# Search over the biaxial strain in the (001) plane for a target band gap in SiCN2 (Pmn2_1)

We determine the biaxial strain in the (001) plane at which the band gap of SiCN2 (Pmn2_1) reaches 1.59 eV within 0.01 eV, using PBEsol+D3(BJ) calculations in VASP. The calculations used structures relaxed at the r2SCAN level. Calculations are available only at the following settings: 0, +1, +2 and +3 %.

The search starts at 0 %, giving 1.52 eV. An extreme setting was tried first. Its result was too low, which leaves only the settings on one side of it. Of these, +1 % is run next and gives 1.54 eV. The linear estimate is +3.5 %. The nearest setting, +3 %, is calculated next and gives 1.66 eV. A straight line through the last two runs reaches the target at about +1.8 %. The nearest available setting, +2 %, gives 1.59 eV. This lies within the tolerance, and the search ends.